The strain along [010] under uniaxial stress required for Ga2O3 (C2/m) to have a volume per atom of 11.040 Å³, within a tolerance of 0.008 Å³, is found through a series of PBE calculations in SIESTA 5.4.2. Runs can be carried out at -1, 0, +1 and +2 %, and at no other setting.

At 0 %, the initial run gives 11.090 Å³. It is known that stretching a crystal usually gives it more volume. As the result so far is too high, the search moves to -1 %, where the value is 11.035 Å³. With the result inside the tolerance, the search is complete after two runs.